This section searches for the pressure at which SrZrSnPbO6 (P4/mmm) has a band gap of 2.31 eV, within 0.02 eV. The runs use PBEsol in Quantum ESPRESSO 7.5. Results are available for 0, 2.5, 5 and 7.5 GPa, and nowhere in between.

The search opens with a run at 0 GPa, which gives 1.97 eV. Starting from an end of the range produced a value that was too low, so all remaining candidates lie on one side. Next in line is 2.5 GPa, with a result of 2.14 eV.

By a linear estimate from the last two runs, the target lies at about 5.0 GPa. Running at 5 GPa, the nearest available setting, gives 2.31 eV. That result is close enough to 2.31 eV, and the search stops after three runs.